Goal: a bulk modulus of 108.3 GPa (tolerance 1.0 GPa) for FeCo8S8 (Fm-3m), by adjusting the share of S replaced by Se. Method: PET-OMat-S in UPET. The available settings are limited to 37.5, 50, 75 and 100 %, and I have no runs at any other value.

At 37.5 %, the first result was 122.0 GPa. I started at the end of the available range and got a value that was too high. That leaves only the settings on one side, and I continued with 50 %, which gave 121.1 GPa. The value moved the right way, but not enough. The next run, at 75 %, gave 108.1 GPa. The result lies within the tolerance of the target, so no further runs are needed. By interpolation between the runs, the value would equal 108.3 GPa at about 74.6 %.